From a set of 14 crystals that contain tin, a crystal with a minimum direct gap of 2.8 eV, within 0.1 eV, is to be found. For this, r2SCAN+rVV10 calculations in the unnamed plane-wave code are carried out on one candidate after another.

The table below lists the volume per atom of each candidate, as obtained in earlier calculations.

```
candidate   structure  volume per atom (Å³)
ZnSnTe2         P-6m2                37.356
CaSn2PbO6      P4/mmm                13.135
BaSrZrSnO6      F-43m                14.021
ZnSnAsP            Cc                23.616
SnTe             Pnma                32.268
BaSn2PbO6      P4/mmm                13.693
SnPbO3           Cmcm                13.856
Pt2SnS6         P-3m1                20.143
K2SnPbBr6      P4/mmm                39.495
Sr2HfSnO6      P4/mmm                13.573
SrSnO2           P4mm                16.968
Pt2Sn3S10        C2/m                21.907
Si4Sn             R3m                22.666
Sr2TiSnO6       Fm-3m                12.547
```

Among crystals that contain tin, earlier results indicate that a larger volume per atom mostly goes with a smaller minimum direct gap. The search uses this as a guide.

The search starts with SnPbO3, for which the calculation gives 2.6 eV. As the value is too low, a candidate with a smaller volume per atom is selected, namely Sr2TiSnO6, with 12.547 Å³. Its result is 3.6 eV. Since the value exceeds the target, the next candidate should have a larger volume per atom. The calculation for BaSn2PbO6, whose volume per atom is 13.693 Å³, gives 2.8 eV. With this result inside the tolerance, the search identifies this crystal as the one sought.